# Finding a suitable minimum direct gap among crystals that contain selenium

Using LDA in GPAW, we calculate the minimum direct gap of 13 crystals that contain selenium one at a time until one reaches 0.89 eV, within 0.03 eV. All calculations start from crystal structures that were first relaxed with PBE.

For every candidate, the mean atomic mass is known in advance and is given in the following table.

| candidate | structure | mean atomic mass (u) |
|---|---|---|
| ZnSe2 | Pa-3 | 74 |
| Te5Se | C2 | 119 |
| CdSe | wurtzite | 96 |
| Bi3SbTe5Se | Cm | 147 |
| Cs5AgSe3 | P-62m | 112 |
| ZnCdTeSe | Pm | 96 |
| Cd3Te2Se | Imm2 | 112 |
| Zn3Sn5SeS7 | P3m1 | 68 |
| K5AgSe3 | P-62m | 60 |
| Zn3CdSe2S2 | P3m1 | 66 |
| AlGaCu2Se4 | I-4 | 67 |
| Rb5AgSe3 | P-62m | 86 |
| Na3YMgSe4 | P-43m | 55 |

The choice of candidates is guided by earlier results for crystals that contain selenium, in which a higher mean atomic mass usually came with a smaller minimum direct gap.

The first candidate is Rb5AgSe3, and its minimum direct gap comes out as 0.76 eV. As the value is too low, the next candidate should have a lower mean atomic mass. For ZnSe2, with 74 u, the calculation gives 0.80 eV. That falls short of the target, which points to a lower mean atomic mass. The next candidate is Zn3Sn5SeS7 (68 u), and it yields 0.66 eV. The result for Zn3Sn5SeS7 moved away from the target, against the rule of thumb, so the mean atomic mass is evidently not all that matters. The search continues. Being below the target, this result leads us to Na3YMgSe4, which has a lower mean atomic mass of 55 u. The calculation returns 2.09 eV. The last two results, joined by a straight line, point to a mean atomic mass of about 66 u. We take Zn3CdSe2S2, whose mean atomic mass of 66 u is closest, and obtain 0.46 eV. A linear estimate from the last two results suggests a mean atomic mass near 63 u. The closest remaining candidate is K5AgSe3, with 60 u, which yields 0.90 eV. The search thus ends with this crystal, which matches the target of 0.89 eV within the tolerance. In total it took six runs.